For SnSiO4 (Pmn2_1), the biaxial strain in the (001) plane is varied until the volume per atom reaches 10.183 Å³ within 0.010 Å³, with each run calculated by PBE in Quantum ESPRESSO. The choice is limited to -1, -0.5, 0, +0.5 and +1 %, because runs were possible only at these settings.

Starting at +0.5 % gives a value of 10.273 Å³. Up to this point the value was too high. It is known that stretching a crystal usually gives it more volume, so the search moved to 0 % and obtained 10.225 Å³.

From a straight line through the last two runs, the target should be reached near -0.44 %. The run at -0.5 %, the nearest available setting, gives 10.177 Å³. This is within the tolerance, so the search ended after three runs.